Suppose we need the maximum zone-centre phonon frequency without LO shift of GaInAs2 (R3m) to be 244.63 cm⁻¹, within 0.60 cm⁻¹. Calculations with MACE-MPA-0 in MACE tell us which biaxial strain in the (0001) plane achieves this. Calculations are available only at the following settings: -2, -1, 0, +1 and +2 %.

Starting at +1 %, the result is 235.35 cm⁻¹. This is too low, and from one run alone we cannot tell which way to go. A second run at −1 % gives 241.18 cm⁻¹.

A linear estimate from the last two points puts the target near −2.2 %, so we run at −2 %, the closest setting, and obtain 244.33 cm⁻¹. This is within the tolerance, so the search ends here after three runs.

To summarise the procedure, the runs are set out below in the order in which they were carried out.

\begin{tabular}{lr}
\hline
strain (\%) & max. phonon at Γ, no LO shift (cm⁻¹) \\
\hline
1 & 235.35 \\
-1 & 241.18 \\
-2 & 244.33 \\
\hline
\end{tabular}